## Searching crystals that contain antimony for a crystal with a target minimum direct gap

Among 15 crystals that contain antimony, I searched for one whose minimum direct gap is 1.54 eV to within 0.10 eV. Each candidate was calculated separately with r2SCAN in the unnamed plane-wave code. For each candidate, the volume per atom from earlier calculations is as follows.

| candidate | volume per atom (Å³) |
|---|---|
| BiSbSe4 (Cmcm) | 34.983 |
| ZnAlSbSe (R3m) | 26.236 |
| AlGa2InSb4 (Amm2) | 30.546 |
| Al6SbAs5 (P3m1) | 23.913 |
| GaSb (zinc blende) | 28.821 |
| Ta2NbSbO10 (Pmm2) | 12.419 |
| Al2In2SbAs3 (Pm) | 27.125 |
| AlIn3Sb4 (P-43m) | 33.631 |
| Sr4AlSbO8 (C2/m) | 13.624 |
| Al6SbAs4P (P3m1) | 23.491 |
| AlInSbAs (Pmm2) | 28.731 |
| Ca2GaSbO6 (P4/mmm) | 11.820 |
| BSb (wurtzite) | 18.029 |
| Ba2BiSbO6 (R-3) | 15.717 |
| NbSbO4 (Pnna) | 13.815 |

Among crystals that contain antimony, earlier results indicate that a larger volume per atom usually comes with a smaller minimum direct gap. This tells me which candidate to try.

I began with Al6SbAs5, whose minimum direct gap I calculated as 1.31 eV. To bring the value up, I picked Al6SbAs4P, with a smaller volume per atom (23.491 Å³), and got 1.02 eV. The result for Al6SbAs4P moved away from the target, against the rule of thumb, so volume per atom alone does not settle the matter. I continued the search. Since the value falls short of the target, I took BSb, whose volume per atom is smaller at 18.029 Å³. The result was 1.50 eV. That matches the target of 1.54 eV within the tolerance, so this is the crystal I was after.